The task is to find which of 11 crystals that contain molybdenum has a quasiparticle mass enhancement of 1.26, to within 0.01. We work through the candidates one by one. The calculations use PBEsol+DMFT in w2dynamics. The structures used here come from an earlier relaxation with r2SCAN. The calculations assume a paramagnet at 600 K.

The following table gives the maximum lasting d-shell moment of every candidate, taken from earlier calculations.

```
candidate   structure  max. lasting moment of a d shell (μB)
W2Mo3N5         P-6m2                                  0.133
CoMo        CsCl type                                  1.021
ZrMo2CN2         Imm2                                  0.162
ZrTa2MoSi2       Fmm2                                  0.148
WMoSi2C4         P3m1                                  0.201
Mo2O3            R-3c                                  0.000
MoP         rock salt                                  0.344
TaMoSi          P-62m                                  0.094
V3Mo             Cmcm                                  0.369
Zr3Mo2           R-3m                                  0.088
Mo2C        CdI2 type                                  0.075
```

The choice was guided by earlier results for crystals that contain molybdenum. In that group, those with a larger maximum lasting d-shell moment mostly have a larger quasiparticle mass enhancement. First we calculate WMoSi2C4. It gives 1.08. The value is too low, so the next crystal needs a larger maximum lasting d-shell moment. We try MoP (0.344 μB) and get 1.26. This is within the tolerance of the target. So this is the crystal we were looking for.